Question: which of 10 crystals that contain nickel reaches a transverse speed of sound of 2.331 km/s, within 0.020 km/s? I compute candidates one by one using EAM in LAMMPS. Earlier calculations give the volume per atom of each candidate:

\begin{tabular}{lrr}
\hline
candidate & structure & volume per atom (Å³) \\
\hline
NiAg3 & Cu3Au type & 15.9 \\
Co2Ni3Cu3 & P4mm & 11.3 \\
Fe3CoNi5Pd3 & Pmm2 & 12.2 \\
AlNiCu3 & R3m & 12.6 \\
NiCu6 & C2/m & 11.8 \\
Fe2NiPt5 & I4/mmm & 13.4 \\
Zr3Al3NiCu2 & P-62m & 16.5 \\
Ni2AgAu & C2/m & 14.4 \\
Fe3Co3Ni4Pd2 & Cm & 11.9 \\
FeNiPt & Imm2 & 11.9 \\
\hline
\end{tabular}

Earlier results for crystals that contain nickel show that those with a larger volume per atom mostly have a lower transverse speed of sound. I use this to guide the choice.

The search begins with Fe2NiPt5, with a transverse speed of sound of 1.955 km/s.

That is too low, so I turn to a crystal with a smaller volume per atom: Co2Ni3Cu3, at 11.3 Å³. It gives 2.727 km/s.

Drawing a straight line through the last two points, I expect the target at a volume per atom of roughly 12.4 Å³. I pick AlNiCu3 (12.6 Å³) and get 1.996 km/s.

Too low. I pick NiCu6, with a smaller volume per atom of 11.8 Å³, and get 2.451 km/s.

Too high. I pick Fe3CoNi5Pd3, with a larger volume per atom of 12.2 Å³, and get 2.344 km/s.

This is the crystal I was looking for, so the search ends here.